# The biaxial strain in its plane at which ZrPbBr6 (single layer) attains a prescribed electron affinity

This section seeks the biaxial strain in its plane for which ZrPbBr6 (single layer) attains an electron affinity of 4.209 eV, allowing a deviation of 0.005 eV. The electron affinity is calculated with r2SCAN using VASP. Runs were possible at -3, -1.5, 0, +1.5 and +3 % only, and the discussion below is confined to these settings.

At 0 %, the initial calculation yields a value of 4.223 eV. The result is too high. Since one run alone does not indicate the direction in which to proceed, a further calculation follows at +3 %, which yields 4.277 eV. Since the change went the wrong way, the setting is moved to the opposite side, to -1.5 %. The result there is 4.200 eV. It follows that none of the available settings satisfies the criterion. The target of 4.209 eV lies between the values obtained at -1.5 % and 0 %, two neighbouring settings, but each deviates by more than the tolerance. The smaller deviation belongs to -1.5 %, at 4.200 eV. By linear interpolation, the target would be reached at approximately -0.9 %.